## Al2PN (P-4m2): finding the thickness of a film with (100) faces that gives the wanted surface energy

To find the thickness of a film with (100) faces at which the surface energy of Al2PN (P-4m2) comes to 0.94 J/m², give or take 0.01 J/m², I did a series of r2SCAN runs in GPAW. The only settings available for runs are 5.3, 8.9, 12.4 and 16 Å.

First run: 12.4 Å, result 0.97 J/m². Since the result is too high and I could not yet tell which way to move, I tried 5.3 Å: 1.32 J/m². This went the wrong way, and the next run is at 16 Å instead, with 0.94 J/m². That is close enough to 0.94 J/m², so I ended the search here.